**Locating the target band gap in a screen of crystals of space group Cm**

Which of 10 crystals of space group Cm has a band gap of 3.3 eV, within 0.1 eV? We calculate the band gap for one candidate at a time, with LDA in CP2K. The crystal structures were relaxed beforehand with PBE. For guidance, the table gives the mean atomic mass of every candidate, already known.

| candidate | mean atomic mass (u) |
|---|---|
| ZnNiSeS | 58.8 |
| BiSb3Te4Se2 | 124.3 |
| Cs4Sb3As2P | 107.8 |
| Sc3Al2InN6 | 32.3 |
| Cd4B3SbO10 | 42.4 |
| ScAl3In4N8 | 43.6 |
| MgCd3O4 | 53.2 |
| AlGaInBSb4 | 88.7 |
| Ga2AsP | 61.3 |
| Al2GaN3 | 27.6 |

For crystals of space group Cm, earlier results link a higher mean atomic mass mostly to a smaller band gap. The next candidate is chosen accordingly. Starting with Cd4B3SbO10, we obtain a band gap of 1.6 eV. Since the value is too low, we pick Al2GaN3, whose mean atomic mass is lower at 27.6 u. The result is 3.2 eV. The target of 3.3 eV is met, and the search ends with this crystal.